The task is to determine the pressure that brings the mean nearest-neighbour distance of ZrRu (CsCl type) to 2.814 Å within 0.002 Å. All runs use PBE in SIESTA 5.4.2. The set of permitted settings is 0, 2, 4 and 8 GPa. Runs outside this set are not possible.

A first calculation at 0 GPa returns 2.835 Å. Value so far: too high. Known behaviour: pressure usually brings the atoms closer together. Next setting: 2 GPa, result 2.825 Å. From a straight line through the two latest results, the target falls at roughly 4.2 GPa. The closest available setting is 4 GPa. It yields 2.815 Å. The result meets the target of 2.814 Å within tolerance. The search ends after three runs.